**Crystals that contain strontium: search for a given minimum direct gap**

Goal: find among 13 crystals that contain strontium a crystal whose minimum direct gap is 1.463 eV, within 0.100 eV. Each candidate was calculated separately with HSE06 in the unnamed plane-wave code.

The formation energy of each candidate was already known from earlier calculations and is listed below.

```
candidate  structure  formation energy (eV/atom)
Sr2SnO4         Cmce                      -2.434
SrB2C2        I4/mcm                      -0.330
SrWS4         I4_1/a                      -1.027
SrAlGaSe4     P4/nbm                      -1.318
SrNiF6          R-3m                      -2.582
CsSrBr3         Pnma                      -2.237
Sr3PbO4        Pm-3m                      -2.296
SrCu2SiS4      I-42m                      -1.046
Sr3CaO4        Pm-3m                      -2.786
SrAg2S2     I4_1/amd                      -1.027
Sr2NF          Fd-3m                      -1.881
Sr6SiGeO2     P4/mmm                      -1.397
SrPbO2         P-3m1                      -1.693
```

For crystals that contain strontium, earlier results indicated that the minimum direct gap is mostly smaller where the formation energy is higher. The choice was guided by this. The first candidate was Sr3CaO4, and its minimum direct gap came out as 4.862 eV. Too high. The next candidate, SrCu2SiS4, had a higher formation energy of -1.046 eV/atom and came out at 2.618 eV. Since the result was too high, we chose SrB2C2, with a higher formation energy (-0.330 eV/atom). Its result was 1.398 eV. The result was within the tolerance, and the search ended with this crystal.